The aim is to find which of 13 crystals of three elements has an effective electron mass of 0.23 mₑ, within 0.03 mₑ. The effective electron mass is calculated with LDA in CP2K, one candidate at a time.

The band gap of each candidate is already known from earlier calculations and is listed in the table below.

| candidate | structure | band gap (eV) |
|---|---|---|
| BSbO4 | I-4 | 2.75 |
| In6AsP5 | P-4m2 | 0.33 |
| YGaN2 | Pmc2_1 | 1.26 |
| YGaN2 | P3m1 | 0.99 |
| KAgBr2 | Pmmn | 1.85 |
| KInSe2 | I4/mcm | 1.62 |
| Y2C3N6 | C2/m | 2.27 |
| K5Na3S4 | P-43m | 2.33 |
| ScInN2 | Pmn2_1 | 1.63 |
| In2IBr | Amm2 | 0.65 |
| ScAlP2 | P3m1 | 1.51 |
| Al2GaAs3 | P3m1 | 1.14 |
| CdSiAs2 | I-42d | 0.65 |

In earlier results for crystals of three elements, candidates with a larger band gap have mostly had a larger effective electron mass. This is used here to narrow the choice. For KAgBr2, the first candidate, the result is 0.28 mₑ. The result lies above the target, so the next choice is ScInN2, with a smaller band gap of 1.63 eV. This gives 0.36 mₑ. The result for ScInN2 went in the opposite direction to what the rule of thumb suggests, so the band gap is not the whole story. We go on with the search. To bring the value down toward the target, we move to a smaller band gap with Al2GaAs3, whose band gap is 1.14 eV. Its result is 0.08 mₑ. Joining the last two results with a straight line points to a band gap of about 1.40 eV. Among those still untried, ScAlP2 (1.51 eV) is nearest, and its result is 0.79 mₑ. A straight line through the last two results puts the target at a band gap of about 1.22 eV. Of the crystals left, YGaN2 (Pmc2_1) comes nearest (1.26 eV), and it gives 0.25 mₑ. That value is close enough to the target of 0.23 mₑ, so this crystal is the one sought.